Screening crystals of space group Cm for a given band gap

My goal was to find, among 12 crystals of space group Cm, one whose band gap comes to 3.0 eV within 0.1 eV. I ran WC calculations in GPAW 26.7.0 for one candidate at a time. Before these calculations I had relaxed the crystal structures with r2SCAN. These are the candidates, each with its known mean atomic mass:

<table>
<tr><th>candidate</th><th>mean atomic mass (u)</th></tr>
<tr><td>Ge2Sb2S5</td><td>61.0</td></tr>
<tr><td>AlGaInSb3</td><td>96.1</td></tr>
<tr><td>Y3ScZrHfO10</td><td>46.3</td></tr>
<tr><td>Co3RhRu</td><td>76.2</td></tr>
<tr><td>AlGaInP3</td><td>50.7</td></tr>
<tr><td>Ta3NbN4O4</td><td>63.0</td></tr>
<tr><td>WMoBiP3</td><td>96.9</td></tr>
<tr><td>GaAlN2</td><td>31.2</td></tr>
<tr><td>ZrCu</td><td>77.4</td></tr>
<tr><td>AlGaInN3</td><td>42.3</td></tr>
<tr><td>AlGaInAs3</td><td>72.7</td></tr>
<tr><td>ZrHf3Si8</td><td>70.9</td></tr>
</table>

I chose with one rule in mind: for crystals of space group Cm, earlier results show the mean atomic mass and the band gap mostly move in opposite directions, so a higher mean atomic mass points to a smaller band gap.

I started with AlGaInN3, whose band gap came out at 1.3 eV. Too low. Next I took GaAlN2, whose mean atomic mass is lower (31.2 u), and got 3.0 eV. So this one fits, and I did not need to look further.